Finding the pressure that gives GePbO2 (Cm) the wanted lattice parameter b

To find out at which pressure the lattice parameter b of GePbO2 (Cm) equals 4.751 Å within 0.010 Å, a series of rev-vdW-DF2 runs was made in VASP 6.6.1. We only have calculations at 0, 2, 4 and 8 GPa, so those are the settings to choose from.

The search begins at 8 GPa, with a result of 4.668 Å. So far the result is too low. We know that pressure usually shortens the lattice parameters, so the search moves to 4 GPa. That run gives 4.747 Å. This is close enough to the target of 4.751 Å, and the search ends after two runs.